**Screening crystals of space group Cm for a set volume per atom**

This search runs through 12 crystals of space group Cm, one Stillinger-Weber calculation in LAMMPS at a time, until a volume per atom of 24.3 Å³, within 0.4 Å³, turns up.

The mean atomic mass of every candidate is already known, as the table below lists.

```
candidate    mean atomic mass (u)
Zn3CdSeS3                    60.5
Hg7Te5SeS                   153.8
Cd4TeSe3                    101.8
Zn4TeSe3                     78.3
Zn5Cd3Se3S5                  66.3
Zn6Cd2SeS7                   57.5
Zn2Cd3HgSe6                  95.2
Hg5Te3Se2                   154.4
ZnCdHg4Se6                  121.2
ZnCd3Te2Se2                 102.0
Zn2Cd2HgS5                   71.6
Zn4CdTe3Se2                  91.5
```

Among crystals of space group Cm, a higher mean atomic mass mostly goes with a larger volume per atom, according to earlier results. The search uses this to pick its next candidate.

We begin with Zn4CdTe3Se2, which gives 26.9 Å³. To bring the value down, we try Zn2Cd2HgS5, with a mean atomic mass of 71.6 u, which is lower. It returns 22.8 Å³. A straight line through the last two results puts the target at a mean atomic mass of about 78.9 u. Of the remaining candidates, Zn4TeSe3 comes nearest with 78.3 u, and it gives 24.3 Å³. That matches the target of 24.3 Å³, and the search ends after three runs.